For Ag2SnPbSe4 (I-4), the question is which shear strain between [110] and [001] gives a band gap of 0.493 eV, to within 0.004 eV. It is answered with PBE+D3(BJ) calculations in CP2K 2026.2. The available settings are limited to 0, +1.12, +2.25 and +3.38 %.

The search starts at +3.38 %, which gives 0.542 eV. The search began at one end of the range, where the value came out too high. Moving to the only side left, +2.25 % gives 0.516 eV. By a linear estimate the target lies at about +1.3 %. The nearest setting is +1.12 %, and it returns 0.495 eV. This is within the tolerance, so the search ends.

All runs described above are listed below in the order in which they were carried out.

```
strain (%)  band gap (eV)
3.38                0.542
2.25                0.516
1.12                0.495
```